Calculations with PBE in GPAW 26.7.0 are used to determine the biaxial strain in the (010) plane at which the density of states near the Fermi level of KTiTeO (Pmm2) comes to 0.568 states/eV per atom, within a tolerance of 0.006 states/eV per atom. The calculations, however, can only be carried out at -2, -1, 0, +1 and +2 %, and at no other settings.

The search opens with a run at 0 %, and the result is 0.595 states/eV per atom.

So far the value is above the target. To learn which way to go, we make a second run at -2 %, and it returns 0.652 states/eV per atom.

If the last two results are joined by a straight line, the target falls at about +0.9 %. The closest setting on offer is +1 %, which gives 0.564 states/eV per atom.

Since this is within the tolerance, no further runs are needed, and the search ends after three runs.